# Search over biaxial strain in the (001) plane for a chosen minimum direct gap of GeO2 (C222_1)

For GeO2 (C222_1), the biaxial strain in the (001) plane that gives a minimum direct gap of 5.445 eV, within 0.007 eV, is sought with HSE06@PBE calculations in GPAW 26.7.0. All crystal structures had first been relaxed with PBEsol. The search is limited to runs at -2, -1, 0, +1 and +2 %.

A first calculation at 0 % yields 5.380 eV. That is too low, and one run does not show which way to go. A second run at +1 % gives 5.343 eV. On a straight line through the last two points, the target lies at about -1.8 %. A run at the nearest setting, -2 %, gives 5.445 eV. This is within tolerance of the target, 5.445 eV, and the search ends after three runs.

Run log, in the order the calculations were made:

| strain (%) | minimum direct gap (eV) |
|---|---|
| 0 | 5.380 |
| 1 | 5.343 |
| -2 | 5.445 |